## Which share of Ir replaced by Ru gives Ir (fcc) the wanted mean nearest-neighbour distance

At which share of Ir replaced by Ru does Ir (fcc) have a mean nearest-neighbour distance of 2.674 Å, within 0.002 Å? The calculations below, done with PET-OMAD-S in UPET 0.3.1, answer this. The setup allows runs at 0, 25, 50, 75 and 100 % and at no other settings.

The first run, at 100 %, gives 2.664 Å.

With the first run at the limit of the range giving a value that was too low, every remaining setting lies on one side of it. Next in line was 50 %, which gave 2.684 Å.

From a straight line through the last two points, the target falls at about 75 %. At 75 %, the nearest setting, the result is 2.674 Å.

That is close enough to 2.674 Å, so no further runs are needed.